Finding the pressure that gives Au2S (Pn-3m) a target band gap

The task is to find the pressure at which Au2S (Pn-3m) has a band gap of 2.011 eV, to within 0.010 eV. The calculations use rMS-RPBEl in VASP 6.6.1. Keep in mind that runs are possible only at 0, 1, 2 and 4 GPa.

The first run, at 0 GPa, gives 2.242 eV.

With the first run at one end of the range giving too high a value, the search can only continue toward the other end. The next step is 1 GPa, which yields 2.196 eV.

Fitting a straight line through the last two results gives about 5.0 GPa. The next run is at 4 GPa, as close as we can get, and it gives 2.018 eV.

With this, we are within the tolerance of the target, and no further runs are needed.